For Ge2Bi2Te4Se (Cm), I searched for the biaxial strain in the (001) plane that gives a volume per atom of 31.39 Å³, within 0.08 Å³. The runs used PBEsol in GPAW. I can only run it at 0, +1, +2 and +3 %.

Starting at 0 %, I got 30.36 Å³.

Right now the value is too low. Since stretching a crystal usually gives it more volume, I moved to +2 %. The value there is 31.35 Å³. At +2 % I get 31.35 Å³, which is within tolerance. That ends the search after two runs.